Among 11 crystals of three elements, one with a maximum zone-centre phonon frequency without LO shift of 167.3 cm⁻¹ (tolerance 20.0 cm⁻¹) is sought. Candidates are calculated one by one using SevenNet-0+D3(BJ) in SevenNet. Starting point: mean nearest-neighbour distance per candidate, from earlier calculations.

| candidate | mean nearest-neighbour distance (Å) |
|---|---|
| CdHg2Se3 (P3m1) | 2.667 |
| Ga3InSe4 (Cm) | 2.489 |
| NaTa3O8 (Pmmn) | 1.909 |
| AlGaSe3 (Cm) | 2.443 |
| LuTaO4 (P2_1) | 2.039 |
| Si6SnC7 (R3m) | 1.900 |
| TiNiSi (half-Heusler) | 2.387 |
| LuNbO4 (P-4m2) | 2.116 |
| Ga8As3P5 (Pm) | 2.373 |
| Li8GeO6 (R-3) | 1.910 |
| Ti2SO (Imm2) | 2.174 |

Among crystals of three elements, a larger mean nearest-neighbour distance has mostly gone with a lower maximum zone-centre phonon frequency without LO shift in earlier results, and the search uses this to choose the next candidate. Run 1: TiNiSi, 323.0 cm⁻¹. Above target. The next candidate, Ga3InSe4, has a larger mean nearest-neighbour distance of 2.489 Å and returns 275.1 cm⁻¹. Too high. Moving to a larger mean nearest-neighbour distance, CdHg2Se3 (2.667 Å) is calculated and yields 179.3 cm⁻¹. This is the crystal that was looked for, and the search ends.